To establish the shear strain between [100] and [010] that gives Ge2SiN4 (Cc) a minimum direct gap of 2.44 eV, within 0.01 eV, a series of PBEsol calculations is run in SIESTA 5.4.2. Structural relaxation had been performed separately, with PBE, before the values reported here were computed. Calculations are available only at 0, +1.2, +2.4 and +3.6 %.

Initially, a run is made at 0 %. It returns 2.50 eV.

A value that is too high at the very edge of the range leaves only one direction open. Accordingly, +2.4 % is tried next, with a result of 2.44 eV. This is within the tolerance of the target, and the search ends here.